LaTaO4 (Cmc2_1): setting the density by adjusting the biaxial strain in the (001) plane

To find the biaxial strain in the (001) plane at which LaTaO4 (Cmc2_1) has a density of 7.56 g/cm³ (within 0.01 g/cm³), I did a series of PBE runs with VASP. Bear in mind that the only settings available for runs are -3.6, -2.4, -1.2 and 0 %.

To begin with I did a run at -3.6 % and got 7.81 g/cm³. So far the value had come out too high. As stretching a crystal usually lowers its density, the sensible next step was -2.4 %, and that run gave 7.74 g/cm³. Going by a straight line through the two most recent runs, the target should lie near +0.7 %. I used the nearest available setting, 0 %, which gave 7.56 g/cm³. That falls within the tolerance, so no further runs were needed.